The aim here is to find the biaxial strain in the (100) plane for which Ga3InAs4 (Cm) has a volume per atom of 24.8 Å³, within 0.1 Å³, using rSCAN calculations in VASP. Runs are limited to -0.8, 0, +0.8 and +1.6 %, and no intermediate settings are available.

At −0.8 %, the starting point, the result is 23.9 Å³. So far the value is too low. It is known that stretching a crystal usually gives it more volume. The search therefore moves to +0.8 %, which gives 24.5 Å³. Drawing a straight line through the two most recent points gives about +1.60 % for the target. The closest setting we can use is +1.6 %, and it yields 24.8 Å³. This lies within the tolerance, and the search is complete after three runs in total.